This memo tracks a search: for SrS (rock salt), what share of Sr replaced by Ba brings the volume per atom to 33.849 Å³ within 0.300 Å³? Each run uses PBE in VASP 6.6.1. Keep in mind that the calculations can only be done at 0, 25, 75 and 100 %.

At 25 %, the first result is 29.463 Å³. Too low so far. One run is not enough to know which way to go, so a second one at 75 % follows, giving 32.341 Å³. The last step went the right way but not far enough, so we go further, to 100 %. It gives 33.640 Å³. Close enough to the target of 33.849 Å³, so we are done after three runs.

All of the runs mentioned so far are summarised below, in the sequence in which they were made.

<table>
<tr><th>share replaced (%)</th><th>volume per atom (Å³)</th></tr>
<tr><td>25</td><td>29.463</td></tr>
<tr><td>75</td><td>32.341</td></tr>
<tr><td>100</td><td>33.640</td></tr>
</table>